## Searching crystals of three elements for a wanted degree of spin polarisation near the Fermi level

Which of these 10 crystals of three elements has a degree of spin polarisation near the Fermi level of 12.7 %, within 3.0 %? I answered this with LDA (VWN) calculations in FLEUR, one candidate after another. The crystal structures were relaxed beforehand with rev-vdW-DF2, not with the method used here. I already have the mean atomic mass for all candidates, as follows.

```
candidate        mean atomic mass (u)
VCrTe4 (P2/m)                     102
Ga2FeS4 (P-3m1)                    46
VPtS4 (P2/m)                       62
Mn2TeSe (P4mm)                     79
Cr2TeSe (P4mm)                     78
VSn2S6 (P-3m1)                     53
ReSnSe4 (P2/m)                    103
CoAuSn4 (C2/m)                    122
MnTeS (P-6m2)                      72
ReWS4 (P-6m2)                      83
```

I rely on a trend seen in earlier results for crystals of three elements: those with a higher mean atomic mass mostly have a lower degree of spin polarisation near the Fermi level.

I start with MnTeS, which gives 71.4 %. Too high, so I move to a higher mean atomic mass and pick CoAuSn4 (122 u). The result is 7.0 %. To bring the value up I go to a lower mean atomic mass: VCrTe4 at 102 u gives 67.9 %. To bring the value down I go to a higher mean atomic mass: ReSnSe4 at 103 u gives 11.7 %. I stopped here, since this crystal fits the target of 12.7 %.